Picking one of the crystals of space group Cc by its minimum direct gap

Among 11 crystals of space group Cc, which one has a minimum direct gap close to 5.5 eV? We accept anything within 0.2 eV. Each run is an HSE06@PBE calculation in GPAW. The structures were relaxed beforehand. That was done with LDA. Each candidate comes with a known mean atomic mass. The table shows these values.

```
candidate,mean atomic mass (u)
Al2Te3,87.4
Li2SO3,15.7
Ga2O3,37.5
Ga2InP3,57.9
Li2TeO3,31.6
HfSiN2O,50.1
Ga2S3,47.1
SiO2,20.0
Ga2BP3,40.5
SiGeN2O,28.9
Ga2Se3,75.3
```

Earlier results for crystals of space group Cc show a trend. Those with a higher mean atomic mass mostly have a smaller minimum direct gap. We use this to guide the choice.

Take Ga2Se3 first. It gives 2.0 eV.

The value is below the target. Next comes a crystal with a lower mean atomic mass: Ga2O3, at 37.5 u. Its result is 4.5 eV.

Fit a line through the two latest results. It suggests a mean atomic mass of roughly 22.4 u. Among the rest, SiO2 is closest with 20.0 u. That gives 7.6 eV.

Use the last two results for a linear estimate. It gives a mean atomic mass near 31.9 u. The best match left is Li2TeO3, at 31.6 u, which gives 4.2 eV.

The last two results define a straight line. That line reaches the target near a mean atomic mass of 27.2 u. So we take SiGeN2O, at 28.9 u, and get 5.5 eV.

This meets 5.5 eV within the tolerance. So the search has found its crystal.